Determination of the biaxial strain in the (100) plane at which MgSiO3 (C2/m) attains a target volume per atom

The question addressed was at which biaxial strain in the (100) plane the volume per atom of MgSiO3 (C2/m) attains 9.986 Å³, within 0.020 Å³. It was answered by rigid-ion Morse calculations performed with LAMMPS. Calculations can be performed only at the following settings: -3, -1.5, 0, +1.5 and +3 %.

Initially, 0 % was used, and 10.152 Å³ was obtained. A value that is too high has been obtained up to this point. Since stretching a crystal usually gives it more volume, the setting −3 % is selected next, and the result is 9.985 Å³.

This lies within the tolerance, and the search is ended. By interpolation between the runs, exactly 9.986 Å³ would be reached at about −2.98 %.